There are 12 films that contain titanium to choose from, and the goal is a density of states near the Fermi level of 0.52 states/eV per atom within 0.03 states/eV per atom. Candidates are calculated in turn with r2SCAN in VASP. The mean nearest-neighbour distance of each candidate is already known from earlier calculations:

```
candidate         crystal structure    film  mean nearest-neighbour distance (Å)
TiMo(010)                      Cmmm   6.9 Å                               2.6662
ScTi2N3(010)                   Immm   4.3 Å                               2.0768
Ti3N2(0001)                    R-3c   7.2 Å                               1.9825
TiAl2Co(11-20)                  R3m   4.3 Å                               2.4050
TiNbO4(100)                    Cmmm   6.6 Å                               1.8994
Ti2VN3(001)                  I4/mmm  18.8 Å                               2.0455
TiMo3N2(010)                   Imm2   6.3 Å                               2.0553
TiTa2Si3Ge3(001)                 C2  13.3 Å                               2.5946
TiAl2CoNi2(010)                Amm2   4.0 Å                               2.2748
TiAl(101)                    P4/mmm   4.6 Å                               2.7598
Ti4VN5(001)                    Immm  14.8 Å                               2.0580
TiAlCoCu(110)                  Pmm2   8.7 Å                               2.4026
```

Earlier results for films that contain titanium show that those with a larger mean nearest-neighbour distance mostly have a higher density of states near the Fermi level. That guides the choice of the next candidate.

The search begins with TiAl2CoNi2(010), which gives 0.69 states/eV per atom. That is too high, so the next pick has a smaller mean nearest-neighbour distance: ScTi2N3(010), with 2.0768 Å. It gives 0.51 states/eV per atom. That result is within the tolerance of the target, so this is the crystal the search was after.